Among 16 crystals of space group Imm2, we search for one whose effective hole mass equals 0.389 mₑ to within 0.070 mₑ. Each candidate is calculated in turn with GLLB-SC in GPAW. Before these calculations, the crystal structures had been relaxed with r2SCAN.

Earlier calculations provide the band gap for all of the candidates, summarised in the table that follows.

```
candidate  band gap (eV)
B3As2N             0.414
SrGe6N8            4.851
Cd2HgSeS2          1.030
MgCd2SeS2          3.054
B3As2P             1.656
Si2Ge3Sn           0.535
MgZn2Se3           3.069
Hf3Si3N8           3.174
Si5Ge              0.983
CaGe6N8            4.885
Si3Ge5Sn2          0.545
B3SbAs2            1.235
ZnCdHgTe3          0.639
Ga2BP3             1.416
BaGe6N8            4.694
BeCd2SeS2          2.876
```

Earlier results give a useful pointer here: among crystals of space group Imm2, those with a larger band gap tend, in most cases, to have a larger effective hole mass as well.

1. Starting with BaGe6N8, we obtain an effective hole mass of 1.601 mₑ.
2. As the value is too high, the next candidate should have a smaller band gap. For B3As2P, with 1.656 eV, the calculation gives 0.260 mₑ.
3. As the value is too low, the next candidate should have a larger band gap. For BeCd2SeS2, with 2.876 eV, the calculation gives 0.412 mₑ.

That crystal meets the target within the tolerance, so the search concludes here, having taken three runs.